For PtS (P4_2/mmc), the volume per atom should reach 18.300 Å³, within 0.010 Å³. The task is to find the biaxial strain in the (100) plane at which this happens. Each run is a PET-OMAD-S calculation in UPET 0.3.1. We were limited to runs at 0, +0.5, +1 and +1.5 %.

The first calculation is at +1.5 %. The result is 18.565 Å³.

So far the result is too high. Since stretching a crystal usually gives it more volume, the next setting should be +1 %. The run with +1 % gives 18.473 Å³.

Following a straight line through the last two points, the target lies near +0.06 %. The next run is therefore at 0 %. It gives 18.294 Å³.

The target of 18.300 Å³ is met within the tolerance. The search took three runs.